The candidates are 8 crystals of space group P-6m2 that contain silver, and the target is a c-axis product of resistivity and mean free path of 8.3 ×10⁻¹⁶ Ω m², within 0.3 ×10⁻¹⁶ Ω m². Calculations with PBE in VASP 6.6.1 treat them one at a time. The following table collects the Fermi velocity of each candidate from earlier calculations.

```
candidate  mean Fermi velocity (×10⁵ m/s)
Cu2AgSn                             8.696
Al2NiAg                             7.246
TiCo2Ag                             3.148
Al3Ag                              10.677
TiAl2Ag                             3.698
In3Ag                               9.883
AgSn3                               9.576
Co2CuAg                             3.214
```

For crystals of space group P-6m2 that contain silver, earlier results link a higher Fermi velocity with a smaller c-axis product of resistivity and mean free path in most cases, which indicates where to look next.

The first candidate is In3Ag, with a c-axis product of resistivity and mean free path of 9.8 ×10⁻¹⁶ Ω m².

A value that is too high calls for a higher Fermi velocity, so Al3Ag, whose Fermi velocity is 10.677 ×10⁵ m/s, is calculated next, giving 8.2 ×10⁻¹⁶ Ω m².

This is the crystal sought, and the search ends.